Among 9 crystals that contain hafnium, a crystal is sought whose mean nearest-neighbour distance is 2.610 Å, within 0.020 Å. Each candidate is calculated in turn with LDA, using SIESTA 5.4.2. The mean atomic mass is already known for each candidate and is listed below.

| candidate | mean atomic mass (u) |
|---|---|
| Hf3TiH8 (I4/mmm) | 49 |
| HfCo2MoSi2 (Pmn2_1) | 75 |
| HfTi3H8 (I4/mmm) | 28 |
| CaHfN2 (R-3m) | 62 |
| HfIn3N4 (Pm-3m) | 72 |
| HfNbAlC (P-3m1) | 78 |
| ZrHfIrP (Pm) | 123 |
| HfWSi4 (C2/m) | 79 |
| ZrHfS4 (P2_1/m) | 66 |

The choice is guided by earlier results for crystals that contain hafnium: in these, a higher mean atomic mass mostly accompanies a larger mean nearest-neighbour distance.

1. Starting with CaHfN2, the result is 2.265 Å.
2. The value lies below the target. The next candidate has a higher mean atomic mass: HfWSi4, at 79 u, which gives 2.623 Å.

The crystal therefore meets the requirement, and the search stops after two runs.